Using PBEsol in Quantum ESPRESSO, I went through 11 crystals that contain potassium one at a time to find one with a maximum zone-centre phonon frequency without LO shift of 657 cm⁻¹, allowing 20 cm⁻¹.

Values of bulk modulus for all candidates were available from earlier calculations, as follows:

| candidate | bulk modulus (GPa) |
|---|---|
| KAsF6 (R-3) | 3 |
| K4Ag2BiAs (Amm2) | 19 |
| KInS2 (R-3m) | 48 |
| K2TaNbO6 (P4/mmm) | 196 |
| KTlBr2 (P-3m1) | 18 |
| KBa2BrO6 (Fm-3m) | 87 |
| CsKS (half-Heusler) | 18 |
| KTlO2 (R-3m) | 83 |
| KY2AgO4 (C2/m) | 98 |
| KLaTe2 (R-3m) | 27 |
| K2MgF4 (I4/mmm) | 51 |

For crystals that contain potassium, a higher bulk modulus had mostly gone with a higher maximum zone-centre phonon frequency without LO shift in earlier results. I chose candidates with that in mind.

1. First I calculated K2MgF4. Its maximum zone-centre phonon frequency without LO shift was 485 cm⁻¹.
2. The result fell short, so the next pick was KBa2BrO6, which has a higher bulk modulus (87 GPa). That gave 676 cm⁻¹.

With this crystal inside the tolerance, the search was complete after two runs.